The question here is at which thickness of a film with (11-20) faces the minimum direct gap of BN (wurtzite) reaches 2.644 eV, within 0.070 eV, and we answer it with LDA calculations in Quantum ESPRESSO 7.5. Before any of this, the structures had been relaxed with a different method, PBEsol. What we have to work with is a fixed set of settings, namely 3.8, 5.1, 6.4 and 7.6 Å.

Our opening run at 7.6 Å yields 4.126 eV. The first run lay at the limit of the available settings, and its value is too high. Of the settings left, 6.4 Å is taken next. The result is 3.929 eV.

We're heading in the right direction, just not far enough yet. Going on to 5.1 Å gives 3.808 eV. That moved the right way but not far enough, so we go further, to 3.8 Å, and get 2.630 eV. That is close enough, and with four runs made the search is finished.